# How pressure controls the volume per atom of BP (wurtzite)

At what pressure does the volume per atom of BP (wurtzite) reach 11.64 Å³, within 0.02 Å³? Calculations with r2SCAN in VASP answer this. We may pick from 0, 2, 4 and 8 GPa. No other setting can be run.

First try: 4 GPa. This gives 11.38 Å³.

Our value is too low. Because pressure lowers the volume per atom, the search moves toward 2 GPa. That run gives 11.51 Å³.

Next comes a linear estimate. The last two runs point to about 0.0 GPa. At 0 GPa, the closest setting, the result is 11.64 Å³.

The result matches 11.64 Å³ within the tolerance. We stop here.

The next table collects the runs described above. Their order is the order in which they were made.

\begin{tabular}{lr}
\hline
pressure (GPa) & volume per atom (Å³) \\
\hline
4 & 11.38 \\
2 & 11.51 \\
0 & 11.64 \\
\hline
\end{tabular}